### Pressure as a means to set the Drude plasma energy of Na (bcc)

At which pressure does the Drude plasma energy of Na (bcc) come to 7.39 eV, within 0.07 eV? This is answered with LDA (VWN) in FLEUR MaX-R8.1. All structures had first been relaxed with PBEsol. Values can be obtained at 0, 2, 4 and 8 GPa, but not in between.

At 2 GPa, the first run gives 6.57 eV.
The value is too low. The direction is not yet known. A second run at 0 GPa gives 6.04 eV.
A linear estimate from the last two runs puts the target near 5.1 GPa. The closest available setting is 4 GPa, which gives 6.93 eV.
By a linear estimate from the last two runs, the target lies at about 6.1 GPa. The next run is at 8 GPa, the closest setting. It gives 7.37 eV.
This result, 7.37 eV at 8 GPa, meets the target of 7.39 eV. The search needed four runs.